Searching crystals of space group P2/m for a target density

We ask which of 12 crystals of space group P2/m has a density of 4.8 g/cm³, within 0.2 g/cm³. We compute the density for one candidate at a time with PBE+D3(BJ) in GPAW 26.7.0. The following table gives the known mean atomic mass for all candidates.

| candidate | mean atomic mass (u) |
|---|---|
| HfTaTe2S2 | 113 |
| NiPdTe4 | 113 |
| Zr3TaSe8 | 91 |
| Hf3PtS8 | 82 |
| Sn2SeS3 | 69 |
| GaCuI4 | 107 |
| Al4Se3S3 | 44 |
| VSnS4 | 50 |
| TaNb3Te8 | 123 |
| TiSnSe2S2 | 65 |
| YScCl2 | 51 |
| ZrHfAs2Br2 | 97 |

In earlier results for crystals of space group P2/m, a higher mean atomic mass usually accompanies a higher density. Candidates are chosen with this in mind.

Our first candidate, GaCuI4, yields 5.8 g/cm³.

Since the value is above the target, we try ZrHfAs2Br2, with a lower mean atomic mass of 97 u. This gives 6.7 g/cm³.

Contrary to the trend, ZrHfAs2Br2 takes us further from the target. This shows that the mean atomic mass does not decide everything. We continue. Since the value is above the target, we try Sn2SeS3, with a lower mean atomic mass of 69 u. This gives 4.9 g/cm³.

It matches 4.8 g/cm³ within the tolerance. The search ends after three runs.